**Pt (fcc): setting the volume per atom by share of Pt replaced by Au**

Our goal here: a volume per atom of 16.384 Å³ for Pt (fcc), within 0.100 Å³, by choosing the right share of Pt replaced by Au. All runs are done with PBEsol in VASP 6.6.1. The available settings are 0, 25, 50, 75 and 100 %. Nothing in between can be computed.

Our starting point is 50 %, with a result of 15.944 Å³. Since the value is too low and one run gives no direction, we try 25 % next, which gives 15.472 Å³.

The linear estimate from the last two runs is about 73 %. At 75 %, the nearest available setting, we get 16.450 Å³. That falls within the tolerance, so the search is finished.